## Share of Cu replaced by Ag required for a target volume per atom in CdCu2 (P6_3/mmc)

The question is which share of Cu replaced by Ag brings the volume per atom of CdCu2 (P6_3/mmc) to 19.55 Å³, with a tolerance of 0.30 Å³. It is answered with PBE calculations in VASP. The available settings are limited to 0, 12.5, 50, 87.5 and 100 %.

A first run at 100 % yields 20.09 Å³. The first run used the setting at one end of the range. Its value was too high. Only settings on one side are left, so 87.5 % is next. It gives 19.40 Å³. The value falls inside the tolerance, which ends the search. From interpolation between the calculated points, 19.55 Å³ corresponds to roughly 90.2 %.